revTPSS calculations in VASP 6.6.1 are used to identify, among 9 crystals of the WC type, a crystal whose Fermi velocity equals 2.3 ×10⁵ m/s within 0.3 ×10⁵ m/s. One candidate is calculated at a time. The mean atomic mass of each candidate, known beforehand, is listed below.

```json
[
  {"candidate": "CdPb", "mean atomic mass (u)": 159.81},
  {"candidate": "MoP", "mean atomic mass (u)": 63.46},
  {"candidate": "GaN", "mean atomic mass (u)": 41.87},
  {"candidate": "FePd", "mean atomic mass (u)": 81.13},
  {"candidate": "WP", "mean atomic mass (u)": 107.41},
  {"candidate": "CoPd", "mean atomic mass (u)": 82.68},
  {"candidate": "LiPd", "mean atomic mass (u)": 56.68},
  {"candidate": "TiS", "mean atomic mass (u)": 39.96},
  {"candidate": "HgPb", "mean atomic mass (u)": 203.89}
]
```

For crystals of the WC type, it is known from earlier results that the Fermi velocity is mostly higher where the mean atomic mass is higher. This relation is applied when candidates are chosen.

The search begins with MoP, for which a Fermi velocity of 6.4 ×10⁵ m/s is calculated. As the result is too high, TiS is calculated next, its mean atomic mass of 39.96 u being lower. It yields 2.4 ×10⁵ m/s. With this value, the target of 2.3 ×10⁵ m/s is reached, and this crystal was taken as the answer after two runs.